At which pressure does the volume per atom of CoB (Pnma) come to 7.542 Å³, within 0.010 Å³? We determine this with r2SCAN in VASP. Only the settings 0, 2.5, 5 and 10 GPa are open to calculation.

We start at 0 GPa and obtain 7.566 Å³. So far the result is too high, and pressure lowers the volume per atom. The search therefore continues with 2.5 GPa and obtains 7.509 Å³. The target of 7.542 Å³ lies between the results for 0 GPa and 2.5 GPa, two neighbouring settings, but neither result falls within the tolerance. The closer of the two is 0 GPa, with 7.566 Å³. A straight line between both results reaches the target at about 1.1 GPa.